At which biaxial strain in its plane does the mean nearest-neighbour distance of TiSeS (single layer) reach 2.4781 Å, within 0.0010 Å? We answer this with PET-OMat-S calculations in UPET. Calculations are available only at 0, +1, +2 and +3 %.

At 0 %, the initial calculation yields 2.4715 Å.
+1 % is chosen next because the value is too low and stretching a crystal usually moves its atoms apart. This run gives 2.4779 Å.
This value falls inside the tolerance, which concludes the search.